**Searching crystals of space group R3c for a chosen elastic constant C11**

Among 9 crystals of space group R3c, one with an elastic constant C11 of 300 GPa is sought. The tolerance is 8 GPa. Calculations run one by one with MACE and MACE-MPA-0+D3(BJ).

Earlier calculations give the mean nearest-neighbour distance of each candidate. The table lists these values.

```
candidate  mean nearest-neighbour distance (Å)
AlInO3                                  1.9366
NaBiO3                                  2.1436
LiNbS3                                  2.3506
ScInO3                                  2.0823
LuGaO3                                  1.9940
HfZnO3                                  1.9993
ScAlO3                                  1.9153
ScGaO3                                  1.9659
ZrZnO3                                  2.0247
```

The choice of candidate follows a rule for crystals of space group R3c. In earlier results, a larger mean nearest-neighbour distance mostly came with a lower elastic constant C11.

For ZrZnO3, the first candidate, the elastic constant C11 is 270 GPa. The result falls short. Next comes LuGaO3, with a smaller mean nearest-neighbour distance of 1.9940 Å. The calculation gives 300 GPa. The crystal matches the target within the tolerance. No further candidates are needed.